The question was at which biaxial strain in the (001) plane the mean nearest-neighbour distance of Zr2WMoS8 (Pm) reached 2.450 Å, within 0.001 Å. I answered it with calculations using PBE+D3(BJ) in VASP. Runs were possible at 0, +1, +2 and +3 % and at no other settings.

At 0 %, the first result was 2.444 Å. The result so far was too low, and stretching a crystal usually moves its atoms apart. That pointed to +1 % as the next setting, which gave 2.450 Å. That was within the tolerance of the target, so the search stopped there.